Selecting from crystals that contain germanium by maximum zone-centre phonon frequency without LO shift

Calculations with r2SCAN+D3(BJ)-ATM in the unnamed plane-wave code were run on 11 crystals that contain germanium, one at a time, to find one whose maximum zone-centre phonon frequency without LO shift reached 880.7 cm⁻¹ within 10.0 cm⁻¹. Earlier calculations had given the mean nearest-neighbour distance for every candidate. These values are listed below.

| candidate | structure | mean nearest-neighbour distance (Å) |
|---|---|---|
| SiGeSn2O8 | I-4m2 | 1.75 |
| GeO2 | rutile | 1.88 |
| Sr2HfGeO6 | Fm-3m | 2.09 |
| Zr2SiGeO8 | I-4m2 | 1.76 |
| Zr3Ge3N8 | Imm2 | 1.96 |
| MgGeN2 | I-42d | 1.92 |
| GeSeS | P3m1 | 2.47 |
| MgGeO3 | R-3 | 1.89 |
| Ti2SiGeO8 | I-4m2 | 1.72 |
| TiGeO4 | I-4m2 | 1.89 |
| Hf3Ge3N8 | Imm2 | 1.96 |

Earlier results for crystals that contain germanium showed that those with a larger mean nearest-neighbour distance mostly had a lower maximum zone-centre phonon frequency without LO shift. This guided the choice of candidates.

Started with Sr2HfGeO6, which gave 857.9 cm⁻¹.

Result too low. Moved to a smaller mean nearest-neighbour distance with Zr3Ge3N8 (1.96 Å): 881.6 cm⁻¹.

That matched the target of 880.7 cm⁻¹ within the tolerance, and the search among crystals stopped here.